Calculations at the GFN1-xTB level in tblite are used here to find at which biaxial strain in the (001) plane the volume per atom of AlGa2As2P (Pm) equals 23.029 Å³, within 0.070 Å³. The available settings are -2, -1, 0, +1 and +2 %, and runs at settings in between are not possible.

A first run at 0 % comes out at 22.733 Å³. Our value at this stage is too low, and stretching a crystal usually gives it more volume. The next setting is therefore +2 %, with a result of 23.406 Å³. A straight line through the last two runs reaches the target at about +0.9 %. The nearest available setting is +1 %, which gives 23.068 Å³. The search is complete after three runs, since the value meets the tolerance.